At what strain along [110] under uniaxial stress does the uniaxial stress of Ba2ZnWO6 (Fm-3m) reach 2.8 GPa, to within 0.3 GPa? We answer this with PBEsol calculations in VASP 6.6.1. Since calculations could be done at -2.4, -1.2, +1.2 and +2.4 % only, the question must be answered among these values.

We begin at -1.2 % and obtain -2.2 GPa. Because more stretching needs more tensile stress and the current value is too low, the search moves to +1.2 %. The result there is 2.0 GPa.

Moving in the same direction again, to +2.4 %, gives 3.7 GPa. Neither +1.2 % nor +2.4 % gives a result within the tolerance, although 2.8 GPa lies between their results and the two are adjacent settings. The best we can report is +1.2 %, with 2.0 GPa. A linear estimate places the target near +1.8 %.